The question is which of these 13 films with (0001) faces has a work function of 4.89 eV, within 0.08 eV. The work function is calculated with PBE in GPAW, one candidate at a time. Here is the mean nearest-neighbour distance of each candidate, taken from earlier calculations:

```
candidate     crystal structure                              film  mean nearest-neighbour distance (Å)
GeSnBr(0001)                  –  7 Å, H-capped, Br at the surface                               2.5025
Ti(0001)                    hcp                            13.8 Å                               2.7931
Zn(0001)                    hcp                            10.2 Å                               2.6259
Pb(0001)                    hcp                            14.9 Å                               3.4725
Al(0001)               P6_3/mmc                             4.7 Å                               2.8423
In3Cu2(0001)                  –           14 Å, Cu at the surface                               2.8157
Ag3Ge2(0001)                  –           12 Å, Ge at the surface                               2.8952
LiZn3(0001)            P6_3/mmc                             4.4 Å                               2.6899
Co2Ru(0001)           CdI2 type                            18.7 Å                               2.5107
MgTl2(0001)                   –            7 Å, Tl at the surface                               2.9604
GeSnCl(0001)                  –  7 Å, H-capped, Cl at the surface                               2.3993
LiPb(0001)                    –           12 Å, Li at the surface                               3.0674
Rh(0001)                    hcp                             4.4 Å                               2.6461
```

Among films with (0001) faces, a larger mean nearest-neighbour distance has mostly gone with a smaller work function in earlier results, so the next candidate is chosen accordingly.

I started with Zn(0001) and got a work function of 4.22 eV.

To bring the value up, the next candidate has a smaller mean nearest-neighbour distance: GeSnCl(0001) (2.3993 Å). The result is 6.21 eV.

From the last two results, the linear estimate is a mean nearest-neighbour distance of about 2.5496 Å. Among those left, Co2Ru(0001) is nearest with 2.5107 Å. It gives 4.95 eV.

That is within the tolerance, so this crystal is the one being looked for.